## Finding the thickness of a film with (110) faces that gives SnSeS (Imma) a chosen electron affinity

This search looks for the thickness of a film with (110) faces at which the electron affinity of SnSeS (Imma) equals 5.156 eV, to within 0.030 eV. All runs are done with PBE in the unnamed plane-wave code. Runs can only be done at 5.4, 8.1, 10.8 and 13.5 Å.

A first run at 13.5 Å gives 5.349 eV.
An end setting was tried first, and the value it gave lies above the target. The remaining candidates are therefore all on one side. 10.8 Å is next and yields 5.279 eV.
The last step went the right way but not far enough. The next run, further on at 5.4 Å, gives 4.801 eV.
Since the target falls between the values at 5.4 Å and 10.8 Å, the next setting is 8.1 Å. It gives 5.160 eV.
That meets the target within the tolerance, so the search finishes with four runs.